Exercise: at which biaxial strain in the (001) plane does the density of AgCl (rock salt) reach 6.226 g/cm³, within 0.004 g/cm³? We answer this with calculations using LDA in Quantum ESPRESSO 7.5. The allowed settings are -0.5, 0, +0.5 and +1 %. We cannot run a calculation at any other setting.

The first setting is 0 %. The value there is 6.201 g/cm³. We have a value that is too low. It is known that stretching a crystal usually lowers its density. This points to -0.5 % as the next setting. That run gives 6.225 g/cm³. That is within the tolerance, and no further run is needed.